To answer at which biaxial strain in the (0001) plane the volume per atom of MgHgS2 (R3m) reaches 23.53 Å³ within 0.05 Å³, runs with PET-OMAD-S in UPET are carried out. Within this work, runs are possible at -3.6, -2.4, -1.2 and 0 % and at no other settings.

Starting at -3.6 %, the calculation gives 22.94 Å³. It is known that stretching a crystal usually gives it more volume. With the present value too low, the next run therefore uses -2.4 %, which yields 23.24 Å³. The last two runs, joined by a straight line, place the target at about -1.2 %. At -1.2 %, the nearest setting to that, the result is 23.55 Å³. Here the tolerance is met, and the search stops after three runs in total.

The table below lists all runs described above, in the order in which they were carried out.

```
strain (%)  volume per atom (Å³)
-3.6                       22.94
-2.4                       23.24
-1.2                       23.55
```